Among 12 crystals of space group P3m1, is there one whose maximum zone-centre phonon frequency without LO shift comes to 466.88 cm⁻¹, within 30.00 cm⁻¹? The maximum zone-centre phonon frequency without LO shift of each candidate is worked out in turn, using PET-OMAD-S in UPET.

Previous calculations supply the bulk modulus of all the candidates, gathered in the table below.

```
candidate	bulk modulus (GPa)
GeSn2Pb	40.31
HfGeSnC	99.49
TaV2RuCN3	308.40
Al2GaBN4	213.41
AlBPN	166.29
Al2InP2N	93.16
Zr3Hf2VN6	248.31
Cd2TeSe	44.50
Ge2SnSe2S	45.97
HfTa2CN2	275.81
HfTiWC3	275.54
Al6AsP5	80.20
```

Earlier results for crystals of space group P3m1 show that those with a higher bulk modulus mostly have a higher maximum zone-centre phonon frequency without LO shift as well, which helps to guide the choice. We start with Cd2TeSe, which gives 173.42 cm⁻¹. The last result is too low. Going to a higher bulk modulus means AlBPN, with 166.29 GPa, and its result is 823.71 cm⁻¹. A straight line through the last two points suggests a bulk modulus near 99.46 GPa. Of those left, HfGeSnC (99.49 GPa) comes closest, and yields 655.43 cm⁻¹. That is too high, so the next candidate should have a lower bulk modulus: Ge2SnSe2S, with 45.97 GPa. It gives 224.62 cm⁻¹. From the last two results, the linear estimate is a bulk modulus of about 76.07 GPa. Al6AsP5 comes nearest among those not yet tried, with 80.20 GPa, and gives 465.20 cm⁻¹. This crystal is the one the search set out to find.